Tuning the mean nearest-neighbour distance of Ta3CN2 (Imm2) by biaxial strain in the (001) plane

At what biaxial strain in the (001) plane is the mean nearest-neighbour distance of Ta3CN2 (Imm2) equal to 2.080 Å, within 0.001 Å? MACE-MPA-0 calculations in MACE give the answer. The search is limited to 0, +1, +2 and +3 %, as runs at other settings are not possible.

The first run, at 0 %, gives 2.076 Å. So far the result is too low. Because stretching a crystal usually moves its atoms apart, the search moves to +2 %, which gives 2.085 Å.

A linear estimate from the last two runs puts the target near +0.9 %. The closest setting, +1 %, gives 2.080 Å. This is within the tolerance of the target, so the search ends.

The table gives every run from this text in the order it was made.

| strain (%) | mean nearest-neighbour distance (Å) |
|---|---|
| 0 | 2.076 |
| 2 | 2.085 |
| 1 | 2.080 |